Which pressure gives Sr2ZrTiO6 (P4mm) the wanted lattice parameter c

For Sr2ZrTiO6 (P4mm), we vary the pressure and calculate the lattice parameter c with PBEsol in GPAW 26.7.0 until it meets 4.0569 Å, within 0.0040 Å. We can run calculations only at 0, 2, 4 and 6 GPa.

At 0 GPa, the first calculation yields 4.1100 Å. The current result is too high, and pressure usually shortens the lattice parameters. The next run therefore uses 2 GPa and yields 4.0817 Å. A straight line through the two latest results meets the target near 3.8 GPa, so the next run uses 4 GPa and returns 4.0575 Å. The result matches the target of 4.0569 Å within the tolerance, and the search stops after three runs.